Using MACE 0.3.16 with MACE-MPA-0, the Young's modulus is calculated for one candidate at a time, to find which of 14 crystals that contain indium has a value of 43.2 GPa, within 9.0 GPa. Earlier calculations give the mean nearest-neighbour distance for every candidate, as shown in the following table.

| candidate | mean nearest-neighbour distance (Å) |
|---|---|
| Ti4AlInN2 (P-6m2) | 2.294 |
| InB3N4 (P-43m) | 1.716 |
| SrMnIn2 (I4/mmm) | 3.094 |
| AlGa4In3O12 (P-3m1) | 1.998 |
| InP (zinc blende) | 2.589 |
| Sc5In2N7 (C2/m) | 2.240 |
| ScInO3 (R32) | 2.120 |
| Na5InSe4 (P2_1/m) | 2.787 |
| Al2Ga3InSb4As2 (Cm) | 2.589 |
| GaInBiAs (Cm) | 2.638 |
| GaInSe3 (P6_3/mmc) | 2.618 |
| AlGa6InAs8 (Pm) | 2.490 |
| Sc2AlInO6 (P-6m2) | 2.016 |
| Ga2In4As3P3 (Cm) | 2.527 |

Among crystals that contain indium, the Young's modulus has mostly been found to decrease as the mean nearest-neighbour distance becomes larger in earlier results, so this helped decide which candidate to try next. ScInO3 is calculated first, with a result of 183.2 GPa. This is too high, so the next candidate has a larger mean nearest-neighbour distance: GaInBiAs, with 2.638 Å. It gives 41.4 GPa. This is within the tolerance of the target, so this crystal is the one that was looked for.